### Finding the share of S replaced by Se that gives WMoTeS3 (single layer) a chosen band gap

The band gap of WMoTeS3 (single layer) should come to 1.994 eV, within 0.010 eV. The question is which share of S replaced by Se achieves this. Runs with HSE06@PBE in GPAW 26.7.0 are used to find out. Before these calculations, the structures had been relaxed with PBEsol. Settings are fixed in advance. They are 0, 33.3, 66.7 and 100 %, and runs are possible at these only.

First run: at 100 %, the value is 1.929 eV.

Run one sat at the edge of the available settings. It came out too low. The remaining candidates all lie on one side. Next is 66.7 %. Its value is 1.993 eV.

This is within the tolerance. The search ends.